# Looking for a crystal with a chosen defect formation energy among aluminium vacancies

The question here was which of the 10 aluminium vacancies reaches a defect formation energy of 4.077 eV to within 0.400 eV. I used PBE in Quantum ESPRESSO and calculated the candidates one after the other. The table below lists the outward shift of the neighbours of each candidate, taken from earlier calculations.

| candidate | crystal structure | defect | mean outward shift of neighbours (Å) |
|---|---|---|---|
| BaAlGe | P-6m2 | Al vacancy, cell of 23 atoms | −0.10 |
| AlIn3O6 | R3 | Al vacancy, cell of 39 atoms | 0.23 |
| Nb6AlSb | Pm-3 | Al vacancy, cell of 31 atoms | 0.03 |
| TiAl | WC type | Al vacancy, cell of 35 atoms | 0.01 |
| AlP | zinc blende | Al vacancy, cell of 53 atoms | 0.00 |
| AlAs | zinc blende | Al vacancy, cell of 53 atoms | −0.08 |
| KLaAl8 | C2/m | Al vacancy (site 1 of 4), cell of 29 atoms | −0.37 |
| NaAlO2 | R-3m | Al vacancy, +1.2% biaxial strain in the (0001) plane, cell of 27 atoms | 0.19 |
| LaYAl2O6 | R32 | Al vacancy, cell of 39 atoms | 0.14 |
| LaAlO3 | I4/mcm | Al vacancy, cell of 39 atoms | 0.12 |

Among aluminium vacancies, a larger outward shift of the neighbours mostly goes with a higher defect formation energy, according to earlier results. This helped me decide which candidate to try. The search started with the Al vacancy in KLaAl8, whose defect formation energy turned out to be 1.028 eV. Because the result was too low, I looked for a larger outward shift of the neighbours and chose the Al vacancy in BaAlGe at −0.10 Å. I got 0.949 eV. The result for the Al vacancy in BaAlGe moved away from the target, against the rule of thumb, so the outward shift of the neighbours is clearly not all that matters. I continued the search anyway. To bring the result up, I went to the Al vacancy in TiAl, which has a larger outward shift of the neighbours (0.01 Å). Its result was 1.887 eV. Since the result was below the target, I moved to a larger outward shift of the neighbours and tried the Al vacancy in LaAlO3 (0.12 Å), which gave 11.792 eV. From a linear estimate based on the last two results, the target should lie near an outward shift of the neighbours of 0.03 Å. The closest remaining candidate was the Al vacancy in Nb6AlSb, at 0.03 Å, which gave 4.294 eV. This crystal is the one I was looking for, so the search ended there.